This page records a search for the biaxial strain in its plane at which the mean nearest-neighbour distance of TaWS4 (single layer) comes to 2.4492 Å, with a tolerance of 0.0020 Å. All runs use PET-OMat-S in UPET. The runs are restricted to 0, +1.2, +2.4 and +3.6 %. No other settings can be used.

At 0 %, the first value obtained is 2.4395 Å.

The value so far is too low. Since stretching a crystal usually moves its atoms apart, the next run moves to +2.4 %, which gives 2.4588 Å.

A linear estimate from the last two runs gives about +1.2 %. The nearest setting we can use is +1.2 %, and it yields 2.4486 Å.

This meets the target of 2.4492 Å within the tolerance, so no further runs are needed.

The table below lists every run described above, in the order they were carried out.

| strain (%) | mean nearest-neighbour distance (Å) |
|---|---|
| 0 | 2.4395 |
| 2.4 | 2.4588 |
| 1.2 | 2.4486 |